This search addresses the thickness of a film with (001) faces at which Ni2Si (Pnma) attains a surface energy of 2.107 J/m² (tolerance 0.004 J/m²), using UPET at the PET-OMat-S level. Only the settings 3.5, 7, 10.5 and 14 Å were accessible to the calculations.

An initial run at 14 Å yields 2.119 J/m². The value from the first run at an extreme setting was found to be too high, which left settings on one side only. 10.5 Å was taken next and gave 2.118 J/m². The change was in the correct direction yet insufficient. A run further along, at 7 Å, yields 2.108 J/m². The result falls within the tolerance, and the search was terminated at this point.